Finding the biaxial strain in the (001) plane that gives TiNb2MoC2 (Cm) a chosen mean nearest-neighbour distance

At which biaxial strain in the (001) plane does the mean nearest-neighbour distance of TiNb2MoC2 (Cm) reach 2.1111 Å, within 0.0010 Å? We answer this with PBEsol calculations in VASP. Our calculations admit no settings other than -4.5, -3, -1.5 and 0 %.

We start the search at 0 %, which gives 2.1341 Å. The value so far is too high. Since stretching a crystal usually moves its atoms apart, the next run moves to -1.5 %, which gives 2.1311 Å. We continue in the same direction, since the last step does not go far enough, and run at -3 %. This gives 2.1216 Å. A straight line through the last two runs reaches the target at about -4.7 %. The nearest available setting is -4.5 %, and it gives 2.1111 Å. Here the result reaches the target of 2.1111 Å within the tolerance, and the search ends.

The runs discussed so far are summarised in the following table, in chronological order.

| strain (%) | mean nearest-neighbour distance (Å) |
|---|---|
| 0 | 2.1341 |
| -1.5 | 2.1311 |
| -3 | 2.1216 |
| -4.5 | 2.1111 |